We search 12 crystals that contain silicon for a minimum direct gap of 0.4 eV, within 0.1 eV, calculating one candidate after another with rev-vdW-DF2 as implemented in CP2K 2026.2. The volume per atom of every candidate is already known from earlier calculations. The table below collects these values.

```
candidate      structure  volume per atom (Å³)
SiSn         zinc blende                28.133
TiSi2O6             C222                15.769
Mg2SiSnAs4           I-4                26.449
Si2Ge               P3m1                21.402
SiGeP2               R3m                23.466
HfSi5N8              I-4                10.592
CaAlSiH             P3m1                17.200
Si2GeN4              R3m                 9.048
SiSnS2F2          Pmn2_1                20.869
ZrPdSi      half-Heusler                18.890
TiPdSi      half-Heusler                16.781
SiGe                P3m1                22.021
```

Among crystals that contain silicon, earlier results indicate that the volume per atom and the minimum direct gap tend to move in opposite directions. This is used to guide the choice.

The search opens with CaAlSiH, and its minimum direct gap is 1.3 eV. Since the result is above the target, the next candidate should have a larger volume per atom. We pick Si2Ge (21.402 Å³), which gives 0.6 eV. A linear estimate through the two most recent results gives a volume per atom of about 22.603 Å³. Of the candidates still available, SiGe lies nearest at 22.021 Å³, and its result is 0.5 eV. It therefore matches the target of 0.4 eV, and the search is complete.